The task is to determine at which pressure the change in volume per atom of H2C3S2 (P2_1/c) comes to -21.455 % within 0.600 %. Each run is an rVV10 calculation in the unnamed code. Only the settings 2, 4, 6 and 8 GPa are open to calculation, so the search proceeds over this list alone.

Starting at 4 GPa, we find -14.606 %.

This is too high, and a single run does not tell us which way to go, so we make a second run at 8 GPa. It gives -21.245 %.

This is within the tolerance of the target, so the search ends here.